# Tuning the density of Zr3TiO8 (I-42m) by biaxial strain in the (110) plane

Which biaxial strain in the (110) plane gives Zr3TiO8 (I-42m) a density of 5.436 g/cm³? The tolerance is 0.006 g/cm³. Runs with SevenNet-l3i5 in SevenNet settle this. The permitted settings are -2, -1, 0, +1 and +2 %. Runs at other settings are not possible.

Run one is at 0 %. It gives 5.420 g/cm³. The value so far is too low. It is known that stretching a crystal usually lowers its density. The next setting is chosen on the side this points to. That setting is -2 %. It gives 5.495 g/cm³. The results at -2 % and 0 % bracket the target. A run at -1 % lies between them. Its value is 5.451 g/cm³. No available setting meets the target of 5.436 g/cm³. The two neighbouring settings -1 % and 0 % bracket it. Both results fall outside the tolerance. The nearest is -1 %, which gives 5.451 g/cm³. Linear interpolation puts the target near -0.5 %.